Search among crystals that contain scandium for a target band gap

Objective: a band gap of 3.917 eV ± 0.200 eV among 12 crystals that contain scandium. Method: PBEsol in SIESTA, one candidate per run.

Starting point: formation energy per candidate, from earlier calculations.

```json
[
  {"candidate": "ScAlO3", "structure": "I4/mcm", "formation energy (eV/atom)": -3.280},
  {"candidate": "LuScO3", "structure": "P2/m", "formation energy (eV/atom)": -3.733},
  {"candidate": "ScInN2", "structure": "Imma", "formation energy (eV/atom)": -1.153},
  {"candidate": "MgSc4NiO8", "structure": "F-43m", "formation energy (eV/atom)": -3.094},
  {"candidate": "MgScAu2", "structure": "Heusler", "formation energy (eV/atom)": -0.802},
  {"candidate": "Y2Sc3InN6", "structure": "P3m1", "formation energy (eV/atom)": -1.832},
  {"candidate": "ScTaO4", "structure": "P-4m2", "formation energy (eV/atom)": -3.271},
  {"candidate": "ScNbCo2Bi2", "structure": "R3m", "formation energy (eV/atom)": -0.261},
  {"candidate": "Na4ScNbN4", "structure": "P2/m", "formation energy (eV/atom)": -0.810},
  {"candidate": "ScGaN2", "structure": "P4/nmm", "formation energy (eV/atom)": -1.325},
  {"candidate": "YScO3", "structure": "R3c", "formation energy (eV/atom)": -3.714},
  {"candidate": "ScNbCo2Sn2", "structure": "R3m", "formation energy (eV/atom)": -0.325}
]
```

Among crystals that contain scandium, a higher formation energy has mostly gone with a smaller band gap in earlier results, and the search uses this to choose the next candidate. The search begins with YScO3, for which the result is 4.574 eV. Since the result is above target, ScTaO4 is chosen for its higher formation energy of −3.271 eV/atom. It gives 2.450 eV. Too low. Moving to a lower formation energy, ScAlO3 (−3.280 eV/atom) is calculated and yields 2.729 eV. Search closed without a match. From the results so far and the rule guiding the search, the wanted crystal should have a formation energy between −3.714 eV/atom and −3.280 eV/atom, yet none of the untried candidates falls in that range. The closest result was that of YScO3, at 4.574 eV.